# Finding the biaxial strain in the (001) plane that gives TbCuAs2 (P4/nmm) a chosen volume per atom

At which biaxial strain in the (001) plane does the volume per atom of TbCuAs2 (P4/nmm) reach 19.08 Å³, within 0.02 Å³? Calculations with SevenNet-l3i5 in SevenNet answer this. Calculations are available only at -0.75, 0, +0.75 and +1.5 %.

The first run, at 0 %, gives 18.96 Å³.

The value so far is too low. Since stretching a crystal usually gives it more volume, the next setting is +1.5 %, which gives 19.21 Å³.

Through the last two results, a straight line meets the target at about +0.72 %, so the next run is at +0.75 %. It gives 19.09 Å³.

That lies close enough to the target of 19.08 Å³, and the search stops here.

Below, each run appears in the order in which it was made.

| strain (%) | volume per atom (Å³) |
|---|---|
| 0 | 18.96 |
| 1.5 | 19.21 |
| 0.75 | 19.09 |